Which pressure brings the mean nearest-neighbour distance of W2Mo5 (C2/m) to 2.7316 Å, within 0.0010 Å? r2SCAN calculations in VASP give the answer. Calculations can be done at 0, 2.5, 5 and 7.5 GPa and at no other settings.

At 7.5 GPa, the first run gives 2.7093 Å.

Because pressure usually brings the atoms closer together, a value that is too low points to 5 GPa as the next setting. It gives 2.7166 Å.

The linear estimate from the last two runs is about -0.1 GPa, so the next run is at 0 GPa, the nearest setting: 2.7321 Å.

The result is within tolerance, which ends the search after three runs.